### Which of the films with (010) faces meets a target minimum direct gap?

The aim is to identify, from 12 films with (010) faces, a crystal whose minimum direct gap equals 2.079 eV with a tolerance of 0.060 eV. Candidates are calculated one after another with r2SCAN in the unnamed code. For each candidate, the mean nearest-neighbour distance is already available from earlier calculations and is reported below.

```
candidate           crystal structure                     film  mean nearest-neighbour distance (Å)
HfNbO4(010)                      Pmmn                    7.2 Å                                 2.00
Sc2Ge2Te4Se(010)                   Cm                    8.6 Å                                 2.70
CdPbAsP(010)                       Cc                    8.6 Å                                 2.59
SnSiO4(010)                      Cmmm                    9.6 Å                                 1.84
AlGa2AsP2(010)                      –  12 Å, As at the surface                                 2.36
Ga10Hg5Te4Se6(010)                  –   9 Å, Te at the surface                                 2.61
Ba3P4(010)                       Fdd2                   18.3 Å                                 2.65
Na2In3AgS6(010)                  C2/m                   17.0 Å                                 2.59
YNbO4(010)                       C2/c                    5.5 Å                                 1.91
Ga2In2Te5S(010)                    Cm                    8.3 Å                                 2.56
TiGeO4(010)                      Cmmm                   16.1 Å                                 1.88
YSc3Al2In3N9(010)                   –   7 Å, Al at the surface                                 2.15
```

For films with (010) faces, earlier data suggest that the minimum direct gap is mostly smaller where the mean nearest-neighbour distance is larger, which is used to direct the search.

The search starts with TiGeO4(010), yielding 1.506 eV. As this falls short of the target, a crystal with a smaller mean nearest-neighbour distance is chosen next: SnSiO4(010), with 1.84 Å, which gives 2.088 eV. The result agrees with 2.079 eV within the tolerance, so this crystal is the one sought.